Calculations with PET-OMAD-S, run in UPET, are used to locate the share of Mg replaced by Zn at which the volume per atom of Mg2SeS (I-42d) comes to 21.7 Å³, with a tolerance of 0.2 Å³. Calculations are available at 0, 25, 50, 75 and 100 % and at no other settings.

The search opens with a run at 0 %, which gives 24.3 Å³. The first run was placed at one end of the range of settings, and its result came out too high. Only settings on one side are left to try, so the search moves to 25 %, which gives 23.4 Å³.

A linear estimate from the last two results puts the target near 72 %. The closest setting that can be used is 75 %, where the result is 21.6 Å³. Here the result agrees with the target of 21.7 Å³ to within the tolerance, and the search closes after three runs.